This section follows a search for the biaxial strain in the (110) plane that brings the Drude plasma energy of Li (fcc) to 6.54 eV, with a tolerance of 0.01 eV, based on optB86b-vdW runs in VASP 6.6.1. Runs are available at 0, +1.2, +2.4 and +3.6 % and at no other settings, which means the setting in question can only be one of these.

Starting at 0 %, the calculation gives 6.60 eV.

The first run sat at one end of the available settings, and its value came out too high. That left settings on one side only, so the search moved to +2.4 %, which gave 6.54 eV.

The result is within the tolerance of the target, which concludes the search.